At which pressure does the density of GaAlN2 (P4/mmm) reach 6.170 g/cm³, within 0.020 g/cm³? I answer this with LDA calculations in Quantum ESPRESSO. Runs are available at 0, 5, 10 and 20 GPa and at no other setting.

At 0 GPa, the first result is 5.971 g/cm³.

The current result is too low. I use the fact that pressure raises the density to choose the side, and run 5 GPa. The result is 6.078 g/cm³.

A straight line through the last two runs reaches the target at about 9.3 GPa. The nearest setting available is 10 GPa, and it gives 6.182 g/cm³.

Close enough: the search finishes here, after three runs in total.